# Which of the crystals of three elements has the wanted maximum zone-centre phonon frequency without LO shift

Problem: which of 9 crystals of three elements has a maximum zone-centre phonon frequency without LO shift of 262.61 cm⁻¹, within 30.00 cm⁻¹? I calculate the maximum zone-centre phonon frequency without LO shift with PBEsol in VASP, one candidate at a time.

The table below shows the volume per atom for every candidate, taken from earlier calculations.

```
candidate  structure  volume per atom (Å³)
La2InSi         Amm2                28.161
ScAuSe2         P3m1                24.561
WMoO6         P2_1/m                13.937
MgGeN2          P3m1                11.971
Al2BSb3         P3m1                25.495
Li3GaN2     I4_1/amd                11.299
CaHg2Sb2       P-3m1                28.277
KTlO            C2/m                22.991
NaAg3I4        P-43m                35.715
```

Among crystals of three elements, a larger volume per atom has mostly gone with a lower maximum zone-centre phonon frequency without LO shift in earlier results, and this guides my choice.

1. My first choice is Li3GaN2, which gives 930.80 cm⁻¹.
2. The result is above the target. Next I try CaHg2Sb2, whose volume per atom is larger (28.277 Å³), and obtain 142.98 cm⁻¹.
3. The straight line through the last two results crosses the target at a volume per atom of about 25.699 Å³. I therefore calculate Al2BSb3 (25.495 Å³), which gives 547.15 cm⁻¹.
4. A linear estimate from the last two results gives a volume per atom of about 27.454 Å³. The closest remaining candidate is La2InSi (28.161 Å³), which yields 253.68 cm⁻¹.

This is the crystal I was looking for, found after four runs.